The biaxial strain in the (100) plane at which HfTiNi2Sn2 (Pmn2_1) reaches a given density

At what biaxial strain in the (100) plane does the density of HfTiNi2Sn2 (Pmn2_1) come to 8.425 g/cm³, within 0.020 g/cm³? This is answered by calculations with PBE, carried out in the unnamed plane-wave code. The settings covered by the runs are 0, +1.5, +3 and +4.5 %. No other settings can be checked with this data.

The first run, at 0 %, gives 8.753 g/cm³.

The current value is too high, and stretching a crystal usually lowers its density. The search therefore moves to +1.5 %, which gives 8.587 g/cm³.

Drawing a straight line through the last two results puts the target near +3.0 %. The closest setting that can be used is +3 %, and it gives 8.429 g/cm³.

That lies close enough to the target of 8.425 g/cm³, so no further runs are needed.